**OsAs2 (Pnnm): adjusting the biaxial strain in the (010) plane to obtain a set effective hole mass**

The aim of this part was to find the biaxial strain in the (010) plane at which the effective hole mass of OsAs2 (Pnnm) reached 1.155 mₑ, within 0.006 mₑ. To answer this, calculations were run with PBEsol in GPAW 26.7.0. Runs were possible only at the settings 0, +0.5, +1 and +1.5 %, so the calculations were limited to these values.

At 0 %, the first calculation gave 1.118 mₑ. Since the first run had been at the end of the available settings and its value was too low, the remaining candidates all lay on one side. Running +0.5 % next gave 1.142 mₑ.

A linear estimate based on the last two runs gave about +0.77 %. The run at the nearest available setting, +1 %, gave 1.170 mₑ. The results for +0.5 % and +1 %, two neighbouring settings, bracketed 1.155 mₑ, but neither was close enough. The search therefore ended without a match. +0.5 % was the closest, giving 1.142 mₑ, and a straight line between the two points crossed the target near +0.73 %.